The goal is to find, among 10 films that contain aluminium, a crystal whose electron affinity is 3.754 eV to within 0.100 eV. The electron affinity was computed with HSE06@PBE in GPAW, candidate by candidate. Before these calculations, the structures had been relaxed with r2SCAN, which is another method.

Earlier calculations give the following band gap for the candidates:

| candidate | crystal structure | film | band gap (eV) |
|---|---|---|---|
| AlB3P2N2(010) | Cm | 4.6 Å | 1.31 |
| AlBN2(11-20) | R3m | 5.7 Å | 3.95 |
| AlInTl2Se4(100) | I-42m | 12.0 Å | 1.42 |
| CaLaAlO4(100) | I4mm | 3.7 Å | 4.47 |
| MgAl2C2(10-11) | P-3m1 | 5.2 Å | 2.01 |
| AlGa2Sb3(100) | I-4m2 | 8.8 Å | 1.21 |
| NbAlO4(001) | C2/m | 6.2 Å | 5.72 |
| Al2InSb3(010) | Imm2 | 13.5 Å | 1.19 |
| AlIn2Sb3(11-20) | P3m1 | 4.5 Å | 1.67 |
| AlInAs2(100) | Pmn2_1 | 4.2 Å | 2.35 |

Earlier results for films that contain aluminium show that a larger band gap mostly goes with a smaller electron affinity, so that's a useful guide for picking the next candidate.

Starting with CaLaAlO4(100), the calculated electron affinity is 1.294 eV.

Too low. Moving to a smaller band gap, the next candidate is Al2InSb3(010) (1.19 eV), which gives 3.813 eV.

This crystal fits 3.754 eV, which means the search is over after two runs.